Here we look for a crystal with a maximum zone-centre phonon frequency without LO shift of 333.07 cm⁻¹, within 10.00 cm⁻¹, among 11 crystals that contain sulfur. One candidate at a time is calculated with AM05 using SIESTA. Since the bulk modulus of each candidate was calculated earlier, we can list it right away:

| candidate | structure | bulk modulus (GPa) |
|---|---|---|
| Sn5Te4S | I4/mmm | 49 |
| PbS | rock salt | 56 |
| Zn2HgS3 | P3m1 | 65 |
| CdCuS2 | P3m1 | 66 |
| SrCu2S2 | I4/mmm | 78 |
| LiAl5S8 | F-43m | 77 |
| Hg4Se3S | P3m1 | 53 |
| Al5AuS8 | F-43m | 91 |
| Zn6Se5S | P3m1 | 72 |
| Ta2SbPS2 | Cm | 89 |
| Hg3SeS2 | Imm2 | 70 |

Earlier results for crystals that contain sulfur show that those with a higher bulk modulus mostly have a higher maximum zone-centre phonon frequency without LO shift. We can use this to guide the choice.

We begin with Hg4Se3S. Its calculated maximum zone-centre phonon frequency without LO shift is 257.96 cm⁻¹. This is too low, so a crystal with a higher bulk modulus is taken next: Zn2HgS3, with 65 GPa. It gives 331.03 cm⁻¹. That value is close enough to the target of 333.07 cm⁻¹, and this crystal is the one the search was after. It took two runs.